### Target lattice parameter c of GeSnTeS (P4/mmm): determination of the pressure

The pressure is sought at which GeSnTeS (P4/mmm) has a lattice parameter c of 5.76 Å within 0.01 Å. Each run is a PET-MAD-S 1.6 calculation in UPET. The choice of setting is restricted to 0, 2, 4 and 8 GPa.

Starting at 0 GPa gives 5.89 Å. The value so far is too high. Since pressure usually shortens the lattice parameters, the next setting is 2 GPa, which gives 5.82 Å. A linear estimate from the last two runs puts the target near 3.7 GPa. The closest setting available is 4 GPa, which gives 5.76 Å. The result is within the tolerance, so the search stops here, after three runs.